We looked for a crystal with an effective electron mass of 0.51 mₑ, within 0.02 mₑ, among 13 crystals of space group Amm2. Each candidate was calculated in turn with PBEsol in GPAW. Previous calculations supplied the minimum direct gap of all candidates, which are set out in the following table.

```
candidate    minimum direct gap (eV)
Si3SnC4                         1.26
Sr3CaHF7                        4.98
TaPb2AsO6                       1.40
HfTiPb2S6                       0.96
ZrHf2Pb3O9                      2.77
Si15Ge                          0.56
KLaZr2O6                        3.43
Hf3SnO8                         3.07
CsPbBr3                         1.58
NbPb2BiO6                       1.70
Zn3CdS4                         1.76
Al2Ga2SbAs3                     0.34
Sr2ZrHfO6                       3.82
```

Earlier results for crystals of space group Amm2 had shown that those with a larger minimum direct gap mostly had a larger effective electron mass, and this guided the choice.

The first candidate was ZrHf2Pb3O9, whose effective electron mass came out at 0.33 mₑ.

This was too low, so a crystal with a larger minimum direct gap was taken next: Hf3SnO8, whose minimum direct gap was 3.07 eV. It gave 0.52 mₑ.

This crystal was therefore the one sought, and the search ended after two runs.